## Finding a match in volume per atom among crystals that contain cadmium

I wanted one of 11 crystals that contain cadmium with a volume per atom of 27.9 Å³, within 0.6 Å³. The candidates were calculated one by one with r2SCAN in VASP.

Here are the candidates with their known mean atomic mass:

| candidate | mean atomic mass (u) |
|---|---|
| RbKCd2F6 (Fm-3m) | 46.3 |
| Cd3HgPb2Te4Se2 (Cm) | 135.0 |
| Li2MgCd (P6_3/mmc) | 37.6 |
| HfCd3 (I4/mmm) | 128.9 |
| CaCd3F8 (Pm-3m) | 44.1 |
| Cd2SeS (P-4m2) | 84.0 |
| Cs2CdPbCl6 (P4/mmm) | 79.8 |
| MgCd4HgSeS5 (Cm) | 76.2 |
| MgCd3Se4 (P-43m) | 84.7 |
| Cd6Te3Se2S (Cm) | 103.9 |
| LaCd4 (I4/mmm) | 117.7 |

Among crystals that contain cadmium, the earlier data show mean atomic mass and volume per atom mostly rising together: a higher mean atomic mass usually means a larger volume per atom. The choice of candidates follows that. First up: MgCd4HgSeS5, with a volume per atom of 25.7 Å³. Too low. Moving to a higher mean atomic mass, the next candidate is MgCd3Se4 (84.7 u), which gives 28.2 Å³. This crystal fits 27.9 Å³, which means the search is over after two runs.